Among 11 crystals of space group P3m1 that contain germanium, one with a minimum direct gap of 2.02 eV (tolerance 0.20 eV) is sought. The minimum direct gap is calculated candidate by candidate using HSEsol in VASP. Before these calculations, the structures had been relaxed using r2SCAN.

The candidates are listed below with their mean atomic mass, which is already known.

| candidate | mean atomic mass (u) |
|---|---|
| TiSi2GeO8 | 25.39 |
| GeSn2Te2Se | 107.37 |
| MgGeSnS3 | 51.97 |
| Si3Ge5 | 55.93 |
| MgGeN2 | 31.24 |
| ZrHfGeO6 | 48.70 |
| AlGeP | 43.53 |
| Mg4SiGeO8 | 23.28 |
| Si5Ge | 35.51 |
| SiGe5 | 65.21 |
| GeC | 42.32 |

Among crystals of space group P3m1 that contain germanium, a higher mean atomic mass has mostly gone with a smaller minimum direct gap in earlier results. The search uses this to pick the next candidate.

1. Si3Ge5 is tried first and gives 0.96 eV.
2. Since this lies below the target, the next candidate is AlGeP, with a lower mean atomic mass of 43.53 u. It gives 1.77 eV.
3. A straight line through the last two results puts the target at a mean atomic mass of about 39.70 u. Of the candidates left, GeC comes nearest (42.32 u), and it gives 4.24 eV.

Search closed after three runs. On the evidence gathered, the wanted mean atomic mass should lie between 42.32 u and 43.53 u. None of the candidates not yet calculated falls in that window. Of those calculated, AlGeP came nearest, at 1.77 eV.